The question here is which biaxial strain in the (0001) plane gives Bi2Se (P-3m1) a density of states near the Fermi level of 0.527 states/eV per atom, within 0.004 states/eV per atom. I calculated it with LDA in FLEUR. I used structures that had already been relaxed with r2SCAN+D3(BJ). Runs are possible at -0.5, 0, +0.5 and +1 % and at no other settings.

At 0 % the result is 0.499 states/eV per atom. Too low so far. With only one point the direction is unclear, so the second run is at -0.5 %, giving 0.474 states/eV per atom. A straight line through the last two runs reaches the target at about +0.56 %. The nearest setting available is +0.5 %, which gives 0.526 states/eV per atom. That is close enough to 0.527 states/eV per atom, so I ended the search here.